The question is which of 9 crystals that contain aluminium has a bulk modulus of 198.25 GPa, within 6.00 GPa. The bulk modulus is calculated for one candidate at a time with PBEsol in VASP. The following table gives, for each candidate, the formation energy taken from earlier calculations.

```
candidate   structure  formation energy (eV/atom)
AlPbS2F        P4/mmm                     −1.4174
AlB3As4         P-43m                      0.0833
AlGa3BiSb3       Pmm2                     −0.0589
Al2Ru          P4/mmm                     −0.4688
AlRh2Mo        P4/mmm                     −0.6263
ZnAlAsS           R3m                     −0.6200
AlIn3P4         I-42m                     −0.2920
CaLaTiAlO6      F-43m                     −3.3372
Al3GaSb4        P-43m                     −0.1093
```

Earlier results for crystals that contain aluminium show that those with a higher formation energy mostly have a lower bulk modulus. This guides the choice of candidates.

The search starts with Al2Ru, for which the calculation gives 141.58 GPa. Because the result lies below the target, the choice falls on a crystal with a lower formation energy, namely AlPbS2F (−1.4174 eV/atom). The calculated value is 93.74 GPa. Contrary to the rule of thumb, the calculation for AlPbS2F moved the result away from the target. The formation energy is thus not all that matters, and further candidates are examined. Since the value falls short of the target, the next candidate should have a lower formation energy. The calculation for CaLaTiAlO6, whose formation energy is −3.3372 eV/atom, gives 197.57 GPa. This crystal is therefore the one sought, and the search ends here.